For BaSrHfSnO6 (Pmmm), the aim is a minimum direct gap of 3.61 eV, within 0.01 eV. The question is what strain along [010] under uniaxial stress gets there, and PBEsol calculations in VASP 6.6.1 answer it. Structural relaxation was done beforehand, with r2SCAN. The calculations can only be run at a fixed set of settings: -1.6, -0.8, 0, +0.8 and +1.6 %.

Starting at 0 %, the calculation gives 3.53 eV.
With the value too low and no direction yet known, the next calculation goes to +0.8 %. It returns 3.48 eV.
By a linear estimate from the last two runs, the target lies near −1.28 %. The run at −1.6 %, the nearest setting available, gives 3.61 eV.
Close enough: the search is complete.